The aim was to find which of 10 crystals that contain oxygen has a minimum direct gap of 6.588 eV, within 0.200 eV. Candidates were calculated one after another using r2SCAN+D3(BJ) in VASP. All structures were first relaxed with r2SCAN, a method other than the one used here.

For all candidates, the mean atomic mass is known in advance, as listed below.

```
candidate	structure	mean atomic mass (u)
CsPH2O4	P2_1/m	28.7
Mg2GeO4	P-3m1	26.5
SrMgO2	Cmcm	36.0
RbZnCO3F	P-6m2	32.8
SrSnO3	I4/mcm	50.9
Mg2GeSnO6	Cc	33.6
HgSiO3	R32	55.3
Al2SiO5	Pnma	20.3
SiO2	C2/c	20.0
SnO2	I4_1/amd	50.2
```

The search is guided by a trend seen in earlier results for crystals that contain oxygen. In these, a higher mean atomic mass is mostly accompanied by a smaller minimum direct gap.

The first candidate was SrMgO2, with a minimum direct gap of 4.377 eV. The value was too low. The next candidate, SiO2, has a lower mean atomic mass of 20.0 u, and it gave 6.702 eV. It is therefore the crystal that was looked for. The search required two runs.